### Searching crystals with the Heusler structure for a target minimum optical phonon frequency

This search asks which of 10 crystals with the Heusler structure has a minimum optical phonon frequency of 67 cm⁻¹ to within 5 cm⁻¹. Candidates are calculated one by one with PBEsol, using VASP 6.6.1. The table below lists the volume per atom of each candidate, taken from earlier calculations.

| candidate | volume per atom (Å³) |
|---|---|
| TiHgPd2 | 16.02 |
| Ca2AgSb | 25.74 |
| CoNi2Si | 10.48 |
| CdAg2Pb | 20.75 |
| ScZn2Ni | 14.16 |
| NaLi2P | 14.93 |
| TaAlNi2 | 12.97 |
| TaZn2Ru | 14.10 |
| HfAlNi2 | 13.61 |
| ScZn2Au | 15.78 |

In earlier results for crystals with the Heusler structure, a larger volume per atom usually came with a lower minimum optical phonon frequency. The search makes use of this. The search begins with NaLi2P. Its calculated minimum optical phonon frequency is 192 cm⁻¹. Too high, so we pick a larger volume per atom. For Ca2AgSb, with 25.74 Å³, we get 64 cm⁻¹. This crystal meets the target of 67 cm⁻¹, so the search stops after two runs.